### Finding a wanted volume per atom among crystals of space group P-6m2

We search 10 crystals of space group P-6m2 for one with a volume per atom of 29.49 Å³, within 0.80 Å³. Each candidate is calculated in turn with PBE+D3(BJ) in VASP. For guidance, the table below gives the known mean atomic mass of each candidate.

```json
[
  {"candidate": "CsTa2S4", "mean atomic mass (u)": 89.01},
  {"candidate": "InSe", "mean atomic mass (u)": 96.90},
  {"candidate": "SnSe2", "mean atomic mass (u)": 92.22},
  {"candidate": "P2Se2O", "mean atomic mass (u)": 47.18},
  {"candidate": "BN", "mean atomic mass (u)": 12.41},
  {"candidate": "SiO2", "mean atomic mass (u)": 20.03},
  {"candidate": "BP", "mean atomic mass (u)": 20.89},
  {"candidate": "SnSe", "mean atomic mass (u)": 98.84},
  {"candidate": "MoS2", "mean atomic mass (u)": 53.36},
  {"candidate": "Al2O3", "mean atomic mass (u)": 20.39}
]
```

Earlier results for crystals of space group P-6m2 show that those with a higher mean atomic mass mostly have a larger volume per atom. This guides the choice of candidates.

We start with BP, which gives 15.62 Å³. Too low, so we pick a higher mean atomic mass. For CsTa2S4, with 89.01 u, we get 21.24 Å³. Since the value is too low, we move to SnSe, which has a higher mean atomic mass (98.84 u). The result is 36.85 Å³. Linear estimation from the last two results points to a mean atomic mass of about 94.21 u. Next is SnSe2, closest at 92.22 u, giving 29.52 Å³. So this is the crystal that matches the target of 29.49 Å³, and the search ends.